The question is at which strain along [100] under uniaxial stress the uniaxial stress of CaMnSeS (Cm) comes to −0.66 GPa, within 0.10 GPa. The runs use PBEsol in GPAW 26.7.0. Only the settings -1.6, -0.8, +0.8 and +1.6 % can be computed.

The first run, at +1.6 %, gives 1.19 GPa. The value is too high. We know that more stretching needs more tensile stress. So we move to −0.8 %. The result is −0.66 GPa. This is close enough. The search stops.